Goal: find, among 15 crystals of space group P2_1/m, a crystal with a mean nearest-neighbour distance of 2.38 Å, within 0.04 Å. We run PET-MAD-S 1.6 in UPET 0.3.1 on one candidate at a time.

The table below gives the mean atomic mass for all candidates, known in advance.

| candidate | mean atomic mass (u) |
|---|---|
| Ga2AsP | 61.34 |
| Pb3TeSe2 | 151.19 |
| Al2CuAu | 78.62 |
| Cs2HfS3 | 90.08 |
| Ba2IBrF2 | 86.58 |
| ReMoO6 | 47.27 |
| In5S5Cl | 69.99 |
| SrSeO3 | 42.92 |
| NbMoAs2 | 84.67 |
| ZrRuSi | 73.46 |
| ZrVSi2 | 49.58 |
| Si2GeSn | 61.88 |
| SiGe2Sb4 | 94.34 |
| KBrO3 | 33.40 |
| KIO3 | 42.80 |

Looking at earlier results for crystals of space group P2_1/m, we see that a higher mean atomic mass usually comes with a larger mean nearest-neighbour distance. That tells us where to look.

First up is SiGe2Sb4: 2.65 Å. The value being too high, the search turns to ZrRuSi, which has a lower mean atomic mass (73.46 u). Its calculated value is 2.54 Å. From a straight line through the last two results, the target sits at about 43.09 u in mean atomic mass. Nearest of the remaining candidates is SrSeO3 (42.92 u), which gives 1.89 Å. The linear estimate from the last two results says mean atomic mass should be about 65.94 u. We take In5S5Cl, with 69.99 u, the closest left, and get 2.63 Å. A linear estimate from the last two runs points to a mean atomic mass of around 60.84 u. So next is Ga2AsP, at 61.34 u, and the result is 2.37 Å. So the search stops here: this crystal is the one, found after five runs.